Picking a crystal from crystals of two elements by its band gap

In this example we had 10 crystals of two elements and wanted to find one with a band gap of 1.41 eV, within 0.10 eV. We calculated the band gap with PBE+D2 in ABINIT, one candidate at a time.

The mean atomic mass of each candidate was known beforehand and is listed below.

| candidate | mean atomic mass (u) |
|---|---|
| InTe (P6_3/mmc) | 121 |
| Rb2Se (antifluorite) | 83 |
| CaS (rock salt) | 36 |
| BeSe (wurtzite) | 44 |
| MgO (rock salt) | 20 |
| InSe (P6_3/mmc) | 97 |
| Li2S (antifluorite) | 15 |
| BeTe (wurtzite) | 68 |
| BeS (wurtzite) | 21 |
| GaN (rock salt) | 42 |

Our choice was guided by earlier results for crystals of two elements. In those, a higher mean atomic mass had mostly come with a smaller band gap.

1. The first candidate was Li2S, and its band gap came out as 3.39 eV.
2. Too high. We moved to a crystal with a higher mean atomic mass and chose BeTe, at 68 u. Its result was 2.18 eV.
3. A straight line through the last two results put the target at a mean atomic mass of about 102 u. Of the candidates left, InSe came nearest (97 u), and it gave 0.72 eV.
4. The last two results defined a straight line, which met the target at a mean atomic mass of about 83 u. We chose Rb2Se (83 u) as the closest match and obtained 1.88 eV.

This search did not find a crystal, and it is worth seeing why it stopped. The results so far, read through the search rule, placed the wanted mean atomic mass between 83 u and 97 u, and no untried candidate lay in that range. The closest one was Rb2Se, with 1.88 eV. In total the search took four runs.